Finding the pressure that sets the volume per atom of MoSiC2 (P3m1)

At which pressure does the volume per atom of MoSiC2 (P3m1) reach 11.23 Å³, within 0.03 Å³? Calculations with PBEsol in the unnamed plane-wave code answer this. Only the values 0, 4, 8, 12 and 16 GPa can be sampled in the calculations.

We start at 0 GPa. The result is 11.41 Å³. The last value was too high. It is known that pressure lowers the volume per atom. This points to 8 GPa as the next setting. The run gave 11.04 Å³. A linear estimate from the last two runs puts the target near 3.9 GPa. The closest setting is 4 GPa. It gives 11.21 Å³. This is within the tolerance of the target. The search ends here.

Below is the full list of runs, in the order in which they were made.

```
pressure (GPa)  volume per atom (Å³)
0                              11.41
8                              11.04
4                              11.21
```